We want the biaxial strain in the (001) plane at which Cu2ZnSnSe4 (I-4) has a mean nearest-neighbour distance of 2.4609 Å, to within 0.0010 Å, and we find it with PBE calculations in VASP 6.6.1. The choice is limited to the settings that can actually be calculated, namely -1, 0, +1 and +2 %.

The first run, at 0 %, gives 2.4680 Å. Physics gives a clear hint here, since stretching a crystal usually moves its atoms apart. As the value so far is too high, the next step is −1 %, which yields 2.4615 Å. This meets the target of 2.4609 Å within the tolerance, so no further runs are needed. In all, the search took two runs.